### Adjusting biaxial strain in the (001) plane to obtain a given strain normal to the plane for Cu3Au (Cu3Au type)

Aim: the biaxial strain in the (001) plane that brings the strain normal to the plane of Cu3Au (Cu3Au type) to -2.28 %, within 0.20 %. Method: r2SCAN in GPAW 26.7.0. The set of settings I can compute is fixed to -1.6, -0.8, +0.8 and +1.6 %, and no other setting can be checked.

I start at -0.8 %. The result is 1.16 %. The result so far is too high. Since a crystal that is stretched in a plane usually gets thinner across it, I move to +0.8 %, which gives -1.21 %. The linear estimate from the last two runs is about +1.52 %. The closest setting is +1.6 %. It gives -2.34 %. This is within the tolerance, so I stop here.